Target: an effective hole mass of 2.68 mₑ, within 0.05 mₑ, among 8 crystals that contain germanium. Each candidate is calculated in turn with PBE in GPAW. The crystal structures had been relaxed with a different method, PBEsol, before these calculations. The candidates and their band gap, taken from earlier calculations:

```
candidate   structure  band gap (eV)
GePbTeSe          R3m           0.43
Si2GeSnO8        Immm           2.51
SiGe2SnO8        Imm2           1.81
Si4GeSn           P-1           0.47
ZrHfSiGeO8      I-4m2           4.79
SrTi2GeO6        P4mm           1.27
Ge2Se3S            C2           1.52
Si14GeSn        P-42m           0.31
```

Previous results for crystals that contain germanium indicate that a larger band gap mostly comes with a larger effective hole mass. Candidates were chosen with this in mind.

1. SiGe2SnO8 is calculated first. Its effective hole mass comes out as 1.36 mₑ.
2. Below target, so the next candidate has a larger band gap: ZrHfSiGeO8 at 4.79 eV, giving 2.69 mₑ.

The target of 2.68 mₑ is met by this crystal. The search is complete after two runs.